This run series determines the biaxial strain in the (010) plane at which the mean nearest-neighbour distance of ZrHfN2 (Pmma) reaches 2.23 Å, within 0.01 Å. Each run is a PET-MAD-S 1.6 calculation in UPET 0.3.1. Runs are possible only at the following settings: -3.6, -2.4, -1.2 and 0 %.

Run one uses 0 %. It yields 2.28 Å. The value so far is too high. Since stretching a crystal usually moves its atoms apart, the next setting is taken from the side this points to. That setting is -1.2 %. It gives 2.25 Å.

The last two results define a straight line. This line meets the target at about -2.0 %. The next run uses the nearest setting, -2.4 %, and gives 2.23 Å. The target of 2.23 Å is reached within the tolerance. The search stops after three runs.